Among 14 films with (010) faces, the one with an ionisation energy of 4.59 eV, within 0.08 eV, was sought by calculating one candidate after another with HSE06 in the unnamed plane-wave code. Each structure entered these calculations after a prior relaxation with PBEsol.

Earlier calculations give the band gap of every candidate, and these values are collected in the following table.

\begin{tabular}{lrrr}
\hline
candidate & crystal structure & film & band gap (eV) \\
\hline
Nb2Te3(010) & C2/m & 3.6 Å & 0.638 \\
TiSiN2O(010) & Cc & 5.8 Å & 3.145 \\
Cd4Se3S(010) & Cm & 10.6 Å & 2.424 \\
MgZnO2(010) & C2/m & 6.0 Å & 2.573 \\
CdGeN2(010) & – & 14 Å, Cd at the surface & 2.185 \\
Cd3HgGe4N8(010) & – & 14 Å, Hg at the surface & 2.088 \\
Ga2HgSe2(010) & C2/m & 3.7 Å & 1.789 \\
Hg3SeS2(010) & Cm & 19.0 Å & 0.809 \\
Ga3InSb2AsP(010) & Cm & 10.5 Å & 1.240 \\
Sc2GaInN4(010) & P2\_1/m & 7.9 Å & 1.623 \\
ZrInAgTe3(010) & P2\_1/m & 4.1 Å & 1.621 \\
ScInN2(010) & – & 8 Å, Sc at the surface & 0.622 \\
GeSn2N4(010) & P2\_1/m & 8.3 Å & 1.110 \\
GeTe2O6(010) & P2\_1/c & 13.8 Å & 3.878 \\
\hline
\end{tabular}

Earlier results for films with (010) faces show that those with a larger band gap mostly have a higher ionisation energy, and this guided the choice of candidates.

1. The search begins with GeSn2N4(010), which gives an ionisation energy of 6.28 eV.
2. Since the result lies above the target, the next candidate has a smaller band gap. It is ScInN2(010), at 0.622 eV, and it gives 4.54 eV.

That matches 4.59 eV within the tolerance, so this crystal is the one being looked for.